## Screening of films that contain hafnium for a target ionisation energy

Among 9 films that contain hafnium, a crystal with an ionisation energy of 7.209 eV, within 0.090 eV, is sought. Candidates are calculated one after the other with PBE0@PBE in GPAW. All calculations were performed on structures previously relaxed with r2SCAN. Earlier calculations provide the band gap of every candidate, as shown below.

```
candidate       crystal structure    film  band gap (eV)
HfSnS4(110)                  Imma   7.7 Å           2.50
HfO2(001)                    Pbca  10.1 Å           6.20
Hf2N2O(001)                  C2/c   7.2 Å           4.98
HfSiO4(110)              I4_1/amd   4.6 Å           6.55
HfMoN2O2(001)                C2/m  13.0 Å           3.16
HfSiC2(11-20)                 R3m   8.3 Å           2.13
HfSnO4(110)                I4_1md   7.3 Å           4.77
Sr2HfSnO6(100)               I4/m   8.5 Å           4.97
HfNbNO3(100)                 P2_1  14.9 Å           4.80
```

Earlier results for films that contain hafnium show that those with a larger band gap mostly have a higher ionisation energy. This trend is used to guide the choice of candidates.

A first calculation was made for HfO2(001), giving 8.816 eV.

Since the result was too high, HfNbNO3(100) was chosen next for its smaller band gap of 4.80 eV. A value of 8.231 eV was obtained.

The linear estimate based on the last two results is a band gap of about 2.35 eV. Since HfSnS4(110), with 2.50 eV, comes nearest among the remaining candidates, it was chosen, and 7.166 eV was found.

This is the crystal that was looked for, and no further candidates are examined. In total, three runs were required.